Screening crystals of space group Cm that contain phosphorus by maximum zone-centre phonon frequency without LO shift

Among 13 crystals of space group Cm that contain phosphorus, I search for a maximum zone-centre phonon frequency without LO shift of 341 cm⁻¹ within 10 cm⁻¹, using PET-OMat-S in UPET for one candidate after another. I already have the mean atomic mass for every candidate, as listed here.

```
candidate    mean atomic mass (u)
In3SbAsP                    95.35
Al3Ga3P2N4                  34.01
In5As3P2                    86.08
TiAlIn4As5P                 78.31
Ga4SbAs2P                   72.68
Al2GaAs2P                   50.75
In4SbAs2P                   95.23
Al4SbAs2P                   51.31
Al4Ga4As3P5                 47.90
Al5BP6                      27.63
Al5In2Sb5P2                 73.95
Ga5InSb3P3                  76.80
Al2B2PN3                    18.57
```

For crystals of space group Cm that contain phosphorus, a higher mean atomic mass has mostly gone with a lower maximum zone-centre phonon frequency without LO shift in earlier results, and this guided my choice.

The first candidate is In5As3P2, with a maximum zone-centre phonon frequency without LO shift of 301 cm⁻¹. The last result falls short, so I turn to TiAlIn4As5P, whose mean atomic mass of 78.31 u is lower. This gives 314 cm⁻¹. To bring the value up, I pick Ga5InSb3P3, with a lower mean atomic mass (76.80 u), and get 330 cm⁻¹. The result is too low. I move to a lower mean atomic mass and try Al5In2Sb5P2 (73.95 u), which gives 381 cm⁻¹. I am ending the search without a match. From the results so far and the rule that guided the search, the crystal I want should have a mean atomic mass between 73.95 u and 76.80 u, but none of the untried candidates falls in that range. The closest result was that of Ga5InSb3P3, at 330 cm⁻¹.